# Which of the crystals of space group R3m that contain tellurium had the wanted minimum direct gap

The goal was to find, among 10 crystals of space group R3m that contain tellurium, a crystal with a minimum direct gap of 1.9 eV, give or take 0.1 eV. Candidates were calculated one by one with r2SCAN+D4 in the unnamed code.

The table below shows the mean nearest-neighbour distance for every candidate, taken from earlier calculations.

| candidate | mean nearest-neighbour distance (Å) |
|---|---|
| Mg2Zn3Te5 | 2.67 |
| Bi3SbTe3Se3 | 2.98 |
| Bi2Te3 | 3.10 |
| ZnTe | 2.64 |
| Sb2TeSeS | 2.82 |
| MgTe | 2.79 |
| Bi2TeSeS | 2.89 |
| CdTe | 2.83 |
| BiSbTe3 | 3.06 |
| In2TeSe | 2.74 |

The choice of candidates drew on a pattern seen earlier in crystals of space group R3m that contain tellurium: where the mean nearest-neighbour distance was larger, the minimum direct gap was mostly smaller.

The calculation for Bi2Te3, the first candidate, gave 0.6 eV. Since the value was below the target, Bi2TeSeS was tried next, with a smaller mean nearest-neighbour distance of 2.89 Å. The result was 1.3 eV. A straight line through the last two results put the target at a mean nearest-neighbour distance of about 2.71 Å. Of the remaining candidates, In2TeSe came nearest, with 2.74 Å, and it gave 0.6 eV. Contrary to the rule of thumb, In2TeSe took the value further from the target. The mean nearest-neighbour distance alone did not decide the outcome, and the search continued. With the result too low, the next pick was ZnTe, whose mean nearest-neighbour distance was smaller at 2.64 Å. It gave 1.9 eV. With that result, the search had found its crystal after four runs.